The aim is to find the strain along [001] under uniaxial stress at which the band gap of CaCdAsI (Pmm2) reaches 1.011 eV, within 0.005 eV. Calculations with PBE+D4 in CP2K 2026.2 are used to answer this. Because the runs were restricted to 0, +1, +2 and +3 %, intermediate settings are not considered here.

Starting at 0 %, the calculation returns 1.108 eV. Because the opening run at the extreme end of the range already produced a value above the target, the search could move in one direction only. At +2 % the result was 1.042 eV. According to a linear estimate from the last two runs, the target lies at about +2.9 %. A run at the nearest available setting, +3 %, gives 1.008 eV. This lies within the tolerance, and the search ends.